We search 9 crystals that contain gallium for a transverse speed of sound of 3.1 km/s, within 0.1 km/s, using PBEsol calculations in VASP, one candidate after another. For each candidate, the mean nearest-neighbour distance was obtained in earlier calculations. The values are collected here.

```
candidate	structure	mean nearest-neighbour distance (Å)
GaInCdSe4	I-4	2.4830
Ga3AlAs4	P-4m2	2.4541
Ga3InSb4	P-4m2	2.6772
Al2GaInSb3As	Pm	2.5863
GaInTe5	I-4	2.7375
Y2GaInN4	P2/m	2.2904
GaIn3Sb4	P-43m	2.7309
Ga2InAsP2	Imm2	2.4027
Zn2GaCuS4	I-42m	2.2892
```

Among crystals that contain gallium, earlier results show that a larger mean nearest-neighbour distance mostly goes with a lower transverse speed of sound. We use this to choose the next candidate. Starting with Ga2InAsP2, the result is 2.9 km/s. Too low. A smaller mean nearest-neighbour distance is needed, so Y2GaInN4 (2.2904 Å) is next, giving 3.1 km/s. This crystal matches the target of 3.1 km/s within the tolerance, so it is the one we were looking for.